# Ga2O3 (R-3c): band gap against biaxial strain in the (10-10) plane

Ga2O3 (R-3c): vary biaxial strain in the (10-10) plane until the band gap is 2.94 eV (tolerance 0.01 eV). Calculated with LDA using Quantum ESPRESSO 7.5. Relaxation was done separately, with r2SCAN. Runs are available only at -3.6, -2.4, -1.2 and 0 %.

At −2.4 %: 3.04 eV. High by more than the tolerance. Second point at −1.2 %: 2.94 eV. The result is close enough to 2.94 eV. Search ends.